The target is a band gap of 5.320 eV for ScPO4 (I4_1/amd), with a tolerance of 0.010 eV. We vary the biaxial strain in the (001) plane and calculate each setting with LAK in VASP 6.6.1. Structural relaxation was done beforehand with PBE. Keep in mind that calculations can be run only at -1, 0, +1 and +2 %, so the answer has to be one of these settings.

The first run, at +2 %, gives 5.120 eV. Since the first run, at the very edge of the range, fell short of the target, the search could only move one way. The run at +1 % followed and returned 5.189 eV. A straight line through the last two runs reaches the target at about −0.9 %. The nearest available setting is −1 %, which gives 5.314 eV. This meets the target of 5.320 eV within the tolerance, so no further runs are needed.